The question is at which biaxial strain in the (0001) plane the volume per atom of GaIn4As2P3 (R3m) reaches 25.60 Å³, within 0.09 Å³. We answer it with PBE+D3 calculations in SIESTA. Runs exist for -2.4, -1.2, 0, +1.2 and +2.4 %. Those are the only settings we can pick from.

The first run, at 0 %, gives 26.47 Å³. The current value is too high. It is known that stretching a crystal usually gives it more volume. Following that, the next setting is -1.2 %, with a result of 26.01 Å³. A linear estimate from the last two points puts the target near -2.3 %. So we go to -2.4 %, the closest available setting, and get 25.56 Å³. So the result falls within the tolerance, and the search is finished after three runs.